For CaGaGeH (P3m1), the share of Ge replaced by Sn is sought at which the Debye temperature equals 352.76 K to within 4.00 K. Each run uses PET-OMAD-S in UPET 0.3.1. The available settings are limited to 0, 33.3, 66.7 and 100 %.

A first calculation at 33.3 % gives 325.63 K.

This lies below the target, and the direction is not yet known. The second run, at 0 %, gives 350.66 K. The target value 352.76 K is reached within the tolerance, which ends the search.